Which of the films with (10-10) faces has the wanted surface energy?

Among 13 films with (10-10) faces, we want one whose surface energy is 1.329 J/m², within 0.040 J/m². The surface energy comes from MACE-MPA-0+D3(BJ) calculations in MACE 0.3.16, one crystal at a time. We already know the mean nearest-neighbour distance of every candidate from earlier calculations:

| candidate | crystal structure | film | mean nearest-neighbour distance (Å) |
|---|---|---|---|
| ScAl2Ga3N6(10-10) | P31m | 9.7 Å | 1.88 |
| CuRhO2(10-10) | R-3m | 4.5 Å | 1.84 |
| Zn2CdSe3(10-10) | P6_3mc | 10.6 Å | 2.47 |
| InCuO2(10-10) | R-3m | 5.7 Å | 1.89 |
| YAuO2(10-10) | P6_3/mmc | 12.2 Å | 2.08 |
| GaInO3(10-10) | P6_3/mmc | 8.6 Å | 1.98 |
| Na3Sb(10-10) | P6_3/mmc | 9.2 Å | 2.95 |
| ScInO3(10-10) | P6_3/mmc | 12.0 Å | 2.08 |
| Sc2GaInO6(10-10) | P-3m1 | 5.8 Å | 2.01 |
| CdTe(10-10) | wurtzite | 12.1 Å | 2.80 |
| SiSnC2(10-10) | P6_3mc | 11.6 Å | 1.94 |
| InP(10-10) | wurtzite | 14.6 Å | 2.53 |
| MgZnCdTe3(10-10) | P6_3mc | 3.9 Å | 2.69 |

This rule holds for films with (10-10) faces in earlier results: if the mean nearest-neighbour distance is larger, the surface energy is mostly lower. It guides the search.

The first candidate is Zn2CdSe3(10-10). The calculation gives 0.430 J/m². This is too low. So we pick a crystal with a smaller mean nearest-neighbour distance: CuRhO2(10-10), with 1.84 Å. It gives 1.317 J/m². This is the crystal we were looking for.